### Matching a target electron affinity within a set of films with (110) faces

The 8 candidates are films with (110) faces, and the aim is an electron affinity of 2.09 eV within 0.09 eV. Calculations use PBE+D3 in CP2K, one candidate per run. Prior to these calculations, all structures had been relaxed with PBEsol.

Values of band gap from earlier calculations are given for each candidate in the table below.

```
candidate        crystal structure                    film  band gap (eV)
Cd2As2O7(110)                 C2/m                  10.9 Å            2.0
AlN(110)                         –  9 Å, Al at the surface            1.1
Al2GaN3(110)                     –  9 Å, Ga at the surface            0.4
RbK2Cl3(110)                I4/mmm                  12.7 Å            5.0
MgZnO2(110)                 P4/mmm                  10.6 Å            1.3
Cd2Ge2As3P(110)                  –   8 Å, P at the surface            0.7
InAs(110)              zinc blende                   6.5 Å            0.4
Na2BrCl(110)                P4/mmm                   5.8 Å            4.8
```

The choice was guided by earlier results for films with (110) faces: where the band gap is larger, the electron affinity is mostly smaller.

1. A first calculation, for MgZnO2(110), gives 3.31 eV.
2. The result is too high, so a crystal with a larger band gap is taken next: Cd2As2O7(110), with 2.0 eV. It gives 5.33 eV.
3. Contrary to the rule of thumb, the value for Cd2As2O7(110) lies further from the target. Evidently more than the band gap matters. The search proceeds. To bring the result down, RbK2Cl3(110) is calculated next, with a larger band gap of 5.0 eV. It gives 1.17 eV.
4. Linear estimate: a band gap of about 4.3 eV. Nearest remaining candidate: Na2BrCl(110), at 4.8 eV. Result: 2.10 eV.

This crystal is the one sought, and the search ends.